### Search among crystals that contain zirconium for a wanted bulk modulus

Which of 15 crystals that contain zirconium has a bulk modulus of 101 GPa, within 7 GPa? To answer this, the bulk modulus was calculated for one candidate at a time with PET-OMat-S in UPET 0.3.1.

For reference, the table below lists the formation energy of all candidates, taken from earlier calculations.

```
candidate,structure,formation energy (eV/atom)
Zr5HfC2N4,Pm,-1.565
ZrNb3C2N2,P3m1,-0.910
ZrTe,NiAs type,-0.830
Zr2GaSi3,C2/m,-0.621
CaZrAl8,C2/m,-0.149
Zr2HfSn3N8,C2/m,-0.703
ZrMnOsMo,I-4m2,-0.073
ZrTi2NbSi4,Pm,-0.760
Zr2HfNi3,Amm2,-0.491
Zr2WMo3N6,P3m1,-0.704
YZrCu2Ru2,P3m1,-0.251
ZrHf3,P-6m2,0.001
Zr5TiN6,Pmmm,-1.783
ZrWSi2Ge2,C2,-0.272
ZrHfCrN3,I4mm,-1.342
```

For crystals that contain zirconium, earlier results indicate that the bulk modulus is mostly lower where the formation energy is higher. This relation was used to choose candidates. First in line is ZrMnOsMo, yielding 189 GPa. The value lies above the target. The search therefore moves to ZrHf3, whose formation energy of 0.001 eV/atom is higher, and obtains 102 GPa. This matches 101 GPa within the tolerance, and the search ends with this crystal.